Setting the minimum direct gap of SiO2 (I-42d) by strain along [110] under uniaxial stress

The goal is the strain along [110] under uniaxial stress at which SiO2 (I-42d) has a minimum direct gap of 5.72 eV, to within 0.01 eV. Each run uses PBEsol in VASP. The choice of setting is limited to 0, +1, +2 and +3 %.

At 0 %, the result is 5.78 eV.

The value from the first run is too high. That run used an extreme setting, so every remaining setting lies on one side. We try +2 % next and get 5.72 eV. Close enough to the target of 5.72 eV. The search ends after two runs.